Target: a lattice parameter a of 3.8377 Å for ZrHfSe2O2 (Pmm2), give or take 0.0050 Å. The setting to find is the pressure. Calculations are done with PBEsol in VASP. The available settings are 0, 2.5, 5 and 10 GPa. There are no runs at any other setting.

Starting point: 0 GPa, which gives 3.9296 Å. The value so far is too high. Since pressure usually shortens the lattice parameters, the next setting to try is 5 GPa, on the side that this points to. It gives 3.8810 Å. A linear estimate from the last two runs gives about 9.5 GPa. The closest available setting is 10 GPa, and it gives 3.8369 Å. That meets the target of 3.8377 Å within the tolerance, which ends the search.

All runs so far, in the sequence in which they were made, are collected below.

| pressure (GPa) | a (Å) |
|---|---|
| 0 | 3.9296 |
| 5 | 3.8810 |
| 10 | 3.8369 |